At what share of Sc replaced by Ni does the lattice parameter a of ScAl (CsCl type) come to 4.069 Å, within 0.030 Å? The runs below, done with PBEsol in VASP, answer this. Keep in mind that we can run it at 0, 33.3, 66.7 and 100 %, and at no other setting.

The first run, at 66.7 %, gave 4.168 Å. That is too high, and from one run alone it isn't clear which way to go, so the second run was at 100 %. It gave 4.049 Å. This result is close enough to 4.069 Å, so no further runs are needed. The search took two runs in total.